The goal is an effective electron mass of 0.96 mₑ, within 0.02 mₑ. There are 11 crystals that contain magnesium to choose from, and each is calculated with PBE in VASP 6.6.1 only when needed. From earlier calculations, the band gap is already known for each candidate:

```
candidate   structure  band gap (eV)
MgZnSn4O10       Amm2          1.235
Mg3Cd3Se5S       P31m          1.332
Mg3CdO4          P2/m          1.814
Mg2SiSnP4          C2          1.624
MgCdB4C4         P2/m          0.498
MgMn2F6         P-3m1          2.339
Mg2Zn3O5        I-4m2          1.528
BaMgC2O6         R-3m          4.060
Mg3Zn4CdS8         Pm          2.200
Mg5CdO6          P2/m          2.701
SrMg2Bi2        P-3m1          0.412
```

The choice is guided by earlier results for crystals that contain magnesium, where a larger effective electron mass is mostly found together with a larger band gap.

We start with Mg2SiSnP4. Its effective electron mass comes out as 0.37 mₑ. Too low. A larger band gap is needed, so BaMgC2O6 (4.060 eV) is next, giving 0.96 mₑ. That is within the tolerance, so this crystal is the answer, found after two runs.